At which pressure does Zn2PH (P-6m2) reach a density of 4.374 g/cm³, within 0.020 g/cm³? This is determined by calculations with PBEsol in VASP. The permitted settings are 0, 2, 4 and 6 GPa. No other values can be requested.

Starting value: 4.276 g/cm³ at 0 GPa. 2 GPa is chosen next. The value so far is too low, and pressure raises the density. The run with 2 GPa gives 4.388 g/cm³. That lies within the tolerance, so no further runs are made. Interpolating between the calculated points gives about 1.75 GPa for exactly 4.374 g/cm³.